Target: a density of states near the Fermi level of 1.65 states/eV per atom for TiRe (Cmmm), within 0.03 states/eV per atom. The thickness of a film with (010) faces is varied in PBE runs with SIESTA. Calculations can be done at 4.6, 9.1, 13.7 and 18.2 Å and at no other settings.

Starting at 9.1 Å gives 1.22 states/eV per atom. Too low. One run gives no direction, so the second is at 18.2 Å, giving 1.14 states/eV per atom. That step went the wrong way, so the next run is at 4.6 Å: 1.65 states/eV per atom. The run at 4.6 Å gives 1.65 states/eV per atom, which meets the target of 1.65 states/eV per atom.